Which of 12 films that contain indium has an ionisation energy of 5.18 eV, within 0.10 eV? The ionisation energy is calculated with LDA in CP2K 2026.2, one candidate at a time. Structures had been relaxed with PBEsol before these calculations.

The table lists the band gap of each candidate, taken from earlier calculations.

```
candidate           crystal structure                     film  band gap (eV)
Ga2In3As2P3(11-20)                R3m                    8.2 Å            1.1
GaInN2(010)                        Cm                    5.0 Å            0.6
ScInO3(100)                      C2/m                   17.2 Å            2.0
In2S3(0001)                      R-3c                    8.8 Å            1.6
Y2Sc2InN5(010)                   Immm                    4.7 Å            1.0
InCu3O2(0001)                    R-3m                   13.0 Å            0.3
InTe(101)                      I4/mcm                    8.1 Å            0.2
InAlN2(100)                    Pmn2_1                    8.2 Å            1.1
Ga4InAs5(11-20)                   R3m                    8.1 Å            1.0
InCuSe2(110)                    I-42d                    4.1 Å            1.3
Ga3InO6(100)                        –  12 Å, In at the surface            2.0
In3AsP2(11-20)                   P3m1                   10.5 Å            0.9
```

Earlier results for films that contain indium show that those with a larger band gap mostly have a higher ionisation energy. This guides the choice of candidate.

For InCuSe2(110), the first candidate, the ionisation energy comes out as 5.48 eV. The last result is too high. A smaller band gap points to Ga2In3As2P3(11-20) (1.1 eV), which gives 5.24 eV. That matches 5.18 eV within the tolerance. The search stops after two runs.